For WSi2 (I4/mmm), the aim is a lattice parameter a of 3.188 Å, within 0.001 Å, and the share of Si replaced by Fe needed for it is sought through calculations with PBEsol in the unnamed plane-wave code. Runs could be performed at 0, 5.56, 10 and 25 % and at no other settings.

The first run, at 25 %, gives 3.173 Å.

With the first run placed at the extreme end of the range and its result too low, the search could only move in one direction. 5.56 % was therefore tried next, giving 3.195 Å.

On a straight line through the two latest results, the target falls at about 11.7 %, and the run at 10 %, the nearest available setting, gives 3.188 Å.

Since this is within the tolerance of the target value, the search was complete after three runs.

The runs described above are collected in the table below, in the order in which they were carried out.

| share replaced (%) | a (Å) |
|---|---|
| 25 | 3.173 |
| 5.56 | 3.195 |
| 10 | 3.188 |